## A search over strain along [100] under uniaxial stress for the wanted mean nearest-neighbour distance of Ba2ScTaO6 (Pmm2)

Which strain along [100] under uniaxial stress brings the mean nearest-neighbour distance of Ba2ScTaO6 (Pmm2) to 2.1563 Å? We accept anything within 0.0010 Å. To find out, we run MACE-MPA-0 in MACE 0.3.16. The catch is that runs exist for -3, -1.5, 0, +1.5 and +3 % and for nothing in between.

Start with -1.5 %. The value comes out at 2.1681 Å.

Right now we are too high. From physics, stretching a crystal usually moves its atoms apart. So the next run should use -3 %. That run gives 2.1556 Å.

That result falls inside the tolerance. The search ends here, with two runs in total.